We ask at which thickness of a film with (001) faces the ionisation energy of HfO2 (rutile) reaches 6.47 eV, within 0.04 eV, and answer this with HSE06@PBE calculations in GPAW. Structural relaxation was carried out separately, with PBE, ahead of these calculations. Runs are available at 4.9, 8.1, 11.3 and 14.6 Å and at no other settings.

Our first calculation was done at 14.6 Å. It yields 6.84 eV.

Because the first run was already at a limit of the range and came out too high, the remaining choices all fall on one side. 11.3 Å was next in line and produced 6.73 eV.

The result moved toward the target without reaching it, so the next run goes further, to 8.1 Å. It yields 6.48 eV.

This meets the target: at 8.1 Å, the result is 6.48 eV, after three runs in total.